Which of these 11 crystals that contain nitrogen has an effective hole mass of 0.183 mₑ, within 0.010 mₑ? We find out by calculating one candidate after another with PBEsol in VASP.

The table lists the minimum direct gap of every candidate, taken from earlier calculations.

| candidate | structure | minimum direct gap (eV) |
|---|---|---|
| AlBAsN | P3m1 | 0.358 |
| ScAl2In3N6 | P31m | 1.295 |
| ScGa2In3N6 | C2 | 1.306 |
| AlGaIn2N4 | R3m | 0.315 |
| LuScIn2N4 | P2/m | 1.982 |
| Al2GaN3 | C222 | 3.199 |
| Al7BN8 | P3m1 | 4.041 |
| Sc3AlN4 | P-6m2 | 1.593 |
| Sc6GaInN8 | C2 | 0.878 |
| AlC2N | P222_1 | 0.504 |
| GaInB2N4 | Amm2 | 1.806 |

Earlier results on crystals that contain nitrogen link the two properties. Where the minimum direct gap is larger, the effective hole mass is mostly larger as well, and this guides which candidate to try.

First candidate: Al2GaN3. Its effective hole mass comes out at 0.613 mₑ. Too high. So next a crystal with a smaller minimum direct gap: AlC2N, whose minimum direct gap is 0.504 eV. It gives 0.465 mₑ. Above target. Next is AlGaIn2N4, with a smaller minimum direct gap of 0.315 eV. Result: 0.187 mₑ. So this is the crystal we were looking for.